The question addressed here is which of 13 crystals that contain aluminium reaches a volume per atom of 26.886 Å³, with a tolerance of 0.600 Å³. It is answered by calculating the volume per atom with PET-MAD-S 1.6+D3(BJ) in UPET, candidate by candidate.

The table below gives the known mean atomic mass for every candidate.

| candidate | structure | mean atomic mass (u) |
|---|---|---|
| Al2InP2N | P3m1 | 40.8 |
| Al4SbP3 | Amm2 | 40.3 |
| Al2GaBN4 | Cm | 23.8 |
| AlGa3Bi2As2 | Cm | 100.5 |
| Al2In2AsN3 | Cm | 50.1 |
| AlBAs2 | R3m | 46.9 |
| Al2B3As3P2 | Cm | 37.3 |
| Sc3AlInN5 | Cm | 34.7 |
| Al4AsP3 | Amm2 | 34.5 |
| YAl4N5 | R-3m | 26.7 |
| Al7Sb4P3 | R3m | 54.9 |
| AlInCdS4 | R3m | 54.6 |
| LiAlF4 | R-3m | 18.3 |

Earlier results for crystals that contain aluminium show that those with a higher mean atomic mass mostly have a larger volume per atom. This trend guides the choice of the next candidate.

Al2GaBN4 is taken as the starting candidate, and its volume per atom is found to be 9.317 Å³. This lies below the target. With its higher mean atomic mass of 100.5 u, AlGa3Bi2As2 is calculated next and gives 26.704 Å³. This is close enough to the target of 26.886 Å³, and the search concludes with this crystal after two runs.